The question is at which share of Rh replaced by Co the volume per atom of HfRh3Ir3As4 (Amm2) reaches 14.606 Å³, within 0.070 Å³. I answer it with PBE calculations in CP2K 2026.2. My calculations are restricted to the settings 0, 33.3, 66.7 and 100 %, so I cannot evaluate any value in between.

My first calculation is at 33.3 %, with a result of 15.496 Å³.

This is too high. With only one run, I cannot tell which way to go, so I try 66.7 % next. It gives 15.080 Å³.

The value moved toward the target without reaching it, so I continue to 100 %. It gives 14.559 Å³.

The target of 14.606 Å³ is reached at 100 %, with 14.559 Å³. This concludes the search after three runs.

Interpolated between the runs, the value of exactly 14.606 Å³ lies at about 97.0 %.